## Sb2TeSe2 (R-3m): the biaxial strain in the (0001) plane that gives the wanted maximum zone-centre phonon frequency without LO shift

The aim is a maximum zone-centre phonon frequency without LO shift of 195.16 cm⁻¹ for Sb2TeSe2 (R-3m), within 0.60 cm⁻¹. The biaxial strain in the (0001) plane required is searched for with LDA in CP2K 2026.2. Calculations are available for -1, 0, +1 and +2 % only.

Starting at 0 %, a value of 191.25 cm⁻¹ is obtained.
This is too low, and the direction of the required change is not known from one run, so a second run is made at -1 %. It gives 195.17 cm⁻¹.
This result lies within the tolerance, so no further runs are made.